From a pool of 13 crystals of the Cu3Au type that contain gold, one candidate at a time is calculated with PET-OMat-S in UPET, with the goal of finding a minimum optical phonon frequency of 79 cm⁻¹ to within 2 cm⁻¹.

Previously computed values of the bulk modulus are collected for all candidates in the following table.

| candidate | bulk modulus (GPa) |
|---|---|
| Co3Au | 181 |
| CuAu3 | 138 |
| ZnAu3 | 125 |
| NiAu3 | 147 |
| VAu3 | 121 |
| YAu3 | 111 |
| FeAu3 | 131 |
| Ni3Au | 186 |
| Au3Pd | 143 |
| AuPt3 | 204 |
| AgAu3 | 122 |
| CoAu3 | 133 |
| Cu3Au | 141 |

Earlier results for crystals of the Cu3Au type that contain gold indicate that those with a higher bulk modulus mostly also have a higher minimum optical phonon frequency, and this trend guides the choice of candidates. For the first candidate, Co3Au, the calculated minimum optical phonon frequency is 95 cm⁻¹. The result is above the target, so NiAu3, with a lower bulk modulus of 147 GPa, is calculated next and gives 78 cm⁻¹. Agreement with 79 cm⁻¹ is achieved within the tolerance, identifying this crystal as the one sought.